At which strain along [0001] under uniaxial stress does the mean nearest-neighbour distance of Si3C (P3m1) come to 2.009 Å, to within 0.001 Å? This is answered here by Tersoff calculations using LAMMPS 22 Jul 2025. Only the settings -2.4, -1.2, 0, +1.2 and +2.4 % can be used for runs.

At 0 %, a value of 2.023 Å is obtained. So far the value is too high. It is known that stretching a crystal usually moves its atoms apart, and the search is therefore moved to -1.2 %, where 2.016 Å results. On a straight line through the last two results the target lies near -2.4 %. This is approximated by -2.4 %, which gives 2.009 Å. Accordingly, -2.4 % is the setting sought, with a value of 2.009 Å.